The density of states near the Fermi level of films that contain tantalum: selecting a candidate with a desired value

Among 12 films that contain tantalum, a crystal is sought with a density of states near the Fermi level of 0.370 states/eV per atom, within a tolerance of 0.020 states/eV per atom. The density of states near the Fermi level of each candidate is calculated in turn with PBE, using the unnamed code. The mean nearest-neighbour distance of each candidate is known from earlier calculations and is listed below.

| candidate | crystal structure | film | mean nearest-neighbour distance (Å) |
|---|---|---|---|
| HfTa2Mo2C5(110) | C2/m | 5.9 Å | 2.03 |
| HfTa2C3(001) | Immm | 4.8 Å | 2.21 |
| Ta3SiGe5(001) | C2 | 20.3 Å | 2.61 |
| Ta4InTe4Se4(001) | F-43m | 5.6 Å | 2.64 |
| Ta3V2N5(11-20) | – | 7 Å, V at the surface | 2.10 |
| TiTa3NbC5(100) | – | 9 Å, Ti at the surface | 2.10 |
| Ta3Mo2Si10(0001) | – | 11 Å, Mo at the surface | 2.54 |
| Ta2NbC3(10-10) | P-3m1 | 8.2 Å | 2.09 |
| TaNb2N3(010) | Amm2 | 4.4 Å | 2.11 |
| TaIr3(111) | Cu3Au type | 9.1 Å | 2.67 |
| Sc2Ta2GaAs(110) | F222 | 9.1 Å | 2.74 |
| Ta2Nb3N5(11-20) | – | 8 Å, Ta at the surface | 2.11 |

Among films that contain tantalum, a larger mean nearest-neighbour distance has in earlier results mostly gone together with a higher density of states near the Fermi level. The search draws on this tendency.

1. For Sc2Ta2GaAs(110), the first candidate, the calculation yields 0.617 states/eV per atom.
2. This result is too high, so a crystal with a smaller mean nearest-neighbour distance is taken next: Ta3Mo2Si10(0001), with a mean nearest-neighbour distance of 2.54 Å. It gives 0.574 states/eV per atom.
3. To lower the result, the search moves to a smaller mean nearest-neighbour distance, selecting HfTa2C3(001) (2.21 Å). The value obtained is 0.670 states/eV per atom.
4. For HfTa2C3(001), the value departs from the target rather than approaching it. This shows that the mean nearest-neighbour distance is not all that matters, and further candidates are considered. Being too high, this value points to a crystal with a smaller mean nearest-neighbour distance. Ta2NbC3(10-10), with 2.09 Å, is calculated next and gives 0.374 states/eV per atom.

This crystal is therefore the one sought, and the search ends.